We have 12 films that contain niobium and want the one whose density of states near the Fermi level is 0.69 states/eV per atom, give or take 0.02 states/eV per atom. Each candidate is calculated separately with PBEsol in the unnamed code.

The mean nearest-neighbour distance of every candidate is available from previous calculations, listed below.

| candidate | crystal structure | film | mean nearest-neighbour distance (Å) |
|---|---|---|---|
| TaNbAl6(010) | C2/m | 5.7 Å | 2.6932 |
| TaNb3C4(11-20) | R-3m | 4.7 Å | 2.1603 |
| ZrNbN2(11-20) | P-6m2 | 6.1 Å | 2.0895 |
| Nb5CN4(110) | I4/m | 19.7 Å | 2.1238 |
| TiTaNb2C4(110) | P4mm | 8.8 Å | 2.1081 |
| NbWSi2C4(11-20) | P3m1 | 7.8 Å | 1.8989 |
| Nb4Sn3(101) | I4/mmm | 7.0 Å | 2.7417 |
| Nb3Si3GeAs2(100) | – | 10 Å, Ge at the surface | 2.5656 |
| Nb2VSi6(001) | C222 | 13.0 Å | 2.5187 |
| LiNb2O5(010) | Pmmn | 18.2 Å | 1.9127 |
| NbC(110) | zinc blende | 8.5 Å | 2.0314 |
| Zr2NbC2N(10-10) | P-3m1 | 11.2 Å | 2.1672 |

For films that contain niobium, previous results suggest that the mean nearest-neighbour distance and the density of states near the Fermi level tend to rise together. So a candidate with a larger mean nearest-neighbour distance is likely to have a higher density of states near the Fermi level as well. For ZrNbN2(11-20), the first one tried, the density of states near the Fermi level is 0.54 states/eV per atom. To bring the value up, the next candidate needs a larger mean nearest-neighbour distance. That is Zr2NbC2N(10-10), with 2.1672 Å, which gives 0.37 states/eV per atom. With Zr2NbC2N(10-10) the value went the wrong way, which shows that the mean nearest-neighbour distance is not the only factor. We are below the target, so I chose TaNbAl6(010), which has a larger mean nearest-neighbour distance (2.6932 Å). The calculation gives 0.69 states/eV per atom. So this crystal is the one, found after three runs.